**CuI (wurtzite): adjusting strain along [0001] under uniaxial stress to reach a wanted volume per atom**

We want to find the strain along [0001] under uniaxial stress at which CuI (wurtzite) has a volume per atom of 28.37 Å³, within 0.02 Å³. The runs are done with PBE, using VASP 6.6.1. The calculations are limited to a fixed set of settings, namely 0, +1, +2 and +3 %, and no values in between are available.

The first calculation is done at 0 %. It gives 28.10 Å³. The value so far is too low. Since stretching a crystal usually gives it more volume, the next setting should lie on the side this indicates, and so we take +1 %, which gives 28.24 Å³. The straight line through the two most recent results crosses the target close to +1.9 %. So we run at +2 %, the nearest setting, and get 28.37 Å³. This result is within the tolerance, so the search is finished.